Screening crystals that contain gallium for a wanted formation energy

Which of 11 crystals that contain gallium has a formation energy of -0.2904 eV/atom, within 0.0200 eV/atom? To answer this, candidates are calculated one after another with r2SCAN in VASP 6.6.1. The table below lists the volume per atom of every candidate, taken from earlier calculations.

```
candidate,volume per atom (Å³)
GaPd2 (P-62m),14.7
Ga4TeSeS2 (Fmm2),24.6
Ga2In4Sb3As3 (C2),29.5
Ga3InAsN3 (Amm2),15.0
Ga5BP2N4 (P3m1),12.8
AlGa2InSb4 (R3m),30.6
GaAs3N4 (P-4m2),13.9
AlGaRh2 (R-3m),13.4
Ga4SbAs3 (P-43m),24.2
GaIn2Sb2P (I-4m2),29.8
AlGa4InAs5P (Cm),23.2
```

Among crystals that contain gallium, a larger volume per atom has mostly come with a higher formation energy in earlier results. The search used this to decide which candidate to try.

The first calculation, for Ga4TeSeS2, gives -0.4273 eV/atom. Because this is too low, we move to a larger volume per atom and calculate Ga2In4Sb3As3, whose volume per atom is 29.5 Å³. This gives -0.3005 eV/atom. This crystal meets the target within the tolerance, which ended the search after two runs.